This search covers 10 crystals that contain selenium. The target is a minimum direct gap of 1.16 eV, within 0.05 eV, calculated with GLLB-SC in GPAW 26.7.0 for one candidate at a time. The crystal structures had been relaxed beforehand with a different method, r2SCAN+D3(BJ).

The following table lists the mean atomic mass of each candidate, which is already known.

| candidate | mean atomic mass (u) |
|---|---|
| WMoSe4 (Pmmn) | 99.28 |
| PtSnSe2S2 (P2/m) | 89.31 |
| Se3Cl2 (P2_1/c) | 61.56 |
| HgPbSe2 (R3m) | 141.43 |
| ZrSeS (C2/m) | 67.42 |
| Al2SeS (P3m1) | 41.25 |
| Ga3InSe3S (P3m1) | 74.12 |
| Bi2TeSe2 (R-3m) | 140.70 |
| W2SeS3 (Pmm2) | 90.47 |
| In4SeS3 (P-3m1) | 79.30 |

Among crystals that contain selenium, a higher mean atomic mass has in earlier results mostly gone with a smaller minimum direct gap. The search makes use of this. Starting with Ga3InSe3S, the result is 1.46 eV. The result exceeds the target, so the search turns to a higher mean atomic mass. With PtSnSe2S2, whose mean atomic mass is 89.31 u, the value is 1.64 eV. With PtSnSe2S2, the value moved the wrong way, despite the guide. The mean atomic mass does not account for everything, and further candidates are calculated. Since the result is too high, WMoSe4 is chosen next for its higher mean atomic mass of 99.28 u. The result is 1.64 eV. The value lies above the target. The next candidate has a higher mean atomic mass: Bi2TeSe2, at 140.70 u, which gives 1.47 eV. As the value is above the target, HgPbSe2 is tried next, having a higher mean atomic mass (141.43 u). It yields 1.16 eV. The crystal therefore meets the requirement, and the search stops after five runs.